### Setting the density of Sc2GeTe2Se2 (I-4m2) through adjustment of the biaxial strain in the (001) plane

The aim is to find the biaxial strain in the (001) plane at which the density of Sc2GeTe2Se2 (I-4m2) reaches 5.805 g/cm³, to within 0.020 g/cm³. This is answered with WC calculations in GPAW. It should be borne in mind that the workflow permits runs at -3.6, -2.4, -1.2 and 0 % alone.

Starting at -1.2 % yields 5.554 g/cm³. It is known that stretching a crystal usually lowers its density. With the present value too low, the search therefore moves to -2.4 %, which returns 5.674 g/cm³. A straight line through the last two runs reaches the target at about -3.7 %. The nearest available setting is -3.6 %, which gives 5.799 g/cm³. This falls within tolerance, so the search is complete after three runs.